For ScNiSb (half-Heusler), the share of Ni replaced by Pd that gives a density of 7.283 g/cm³, within 0.020 g/cm³, is sought with PBEsol calculations in Quantum ESPRESSO. The search is limited to runs at 0, 25, 50, 75 and 100 %.

The search starts at 25 % and gets 6.944 g/cm³. That is too low, and one run does not show which way to go. A second run at 50 % gives 7.065 g/cm³. The last two runs, joined by a straight line, point to about 95 %. 100 % is the closest available and gives 7.291 g/cm³. This is within tolerance of the target, 7.283 g/cm³, and the search ends after three runs.